The question considered is which pressure brings the lattice parameter c of La2SnS2N2 (P-6m2) to 11.9449 Å, with a tolerance of 0.0060 Å. It is answered by PET-OMAD-S calculations in UPET. Calculations are available only at the following settings: 0, 1, 2 and 3 GPa.

The search begins at 2 GPa, where the result is 11.8694 Å. As pressure usually shortens the lattice parameters, and the value obtained so far was too low, the search continued with 1 GPa. The result was 11.9063 Å. A straight line through the last two runs reaches the target at about 0.0 GPa. The nearest available setting is 0 GPa, which gives 11.9462 Å. The search therefore ends, having required three runs in total.